### How to search crystals of the WC type for a target density

Which of these 13 crystals of the WC type has a density of 10.21 g/cm³, to within 0.30 g/cm³? To find out, we calculate the density for one candidate at a time, using PBE in VASP. To guide the search, we can use the mean atomic mass, which is known for all candidates. Here it is:

```
candidate  mean atomic mass (u)
SiB                        19.4
RbCu                       74.5
SrRe                      136.9
PtP                       113.0
TbW                       171.4
CoSi                       43.5
CdTe                      120.0
KNb                        66.0
NaRh                       62.9
BAs                        42.9
NdMo                      120.1
GeBr                       76.3
BiC                       110.5
```

Earlier calculations on crystals of the WC type show a trend that guides our choice: crystals of this kind with a higher mean atomic mass mostly have a higher density.

We start with SiB, whose density comes out as 3.01 g/cm³.

Too low, so next comes PtP with a higher mean atomic mass of 113.0 u, giving 11.42 g/cm³.

From a straight line through the two most recent results, we aim for a mean atomic mass of about 99.5 u. The nearest candidate left is BiC, at 110.5 u, and the calculation gives 10.34 g/cm³.

We can stop here: this crystal meets the target of 10.21 g/cm³.